Among 12 crystals that contain fluorine, which has a minimum direct gap of 5.62 eV? We accept a deviation of 0.20 eV. The minimum direct gap comes from r2SCAN calculations in GPAW, one candidate at a time. Before these calculations, each structure was relaxed with PBEsol.

The mean atomic mass is already known for each candidate.

| candidate | mean atomic mass (u) |
|---|---|
| SrPbF4 (R-3m) | 61.80 |
| NaLi2F3 (Immm) | 15.64 |
| RbLuF4 (R-3m) | 56.07 |
| Cs2InAgF6 (Fm-3m) | 60.25 |
| KNa2ScF6 (Fm-3m) | 24.40 |
| Cs2PdF6 (Fm-3m) | 54.03 |
| KAsF6 (R-3m) | 28.50 |
| ScHF2 (P4/mmm) | 20.99 |
| CaAgTeF (P4/nmm) | 73.64 |
| SrClF (P4/nmm) | 47.36 |
| CaTiO2F2 (R3m) | 26.32 |
| HgF2 (fluorite) | 79.53 |

For crystals that contain fluorine, earlier results show that a higher mean atomic mass mostly goes with a smaller minimum direct gap. This guides the choice.

We start with RbLuF4, which gives 6.87 eV. The result exceeds the target, so a higher mean atomic mass is needed. CaAgTeF has 73.64 u and gives 1.96 eV. With a straight line through the last two results, we expect the target near a mean atomic mass of 60.54 u. We take Cs2InAgF6 (60.25 u) and get 2.57 eV. No crystal was found. Judging by the results and the search rule, the wanted mean atomic mass lies between 56.07 u and 60.25 u. Every untried candidate falls outside this window. The nearest value came from RbLuF4, with 6.87 eV.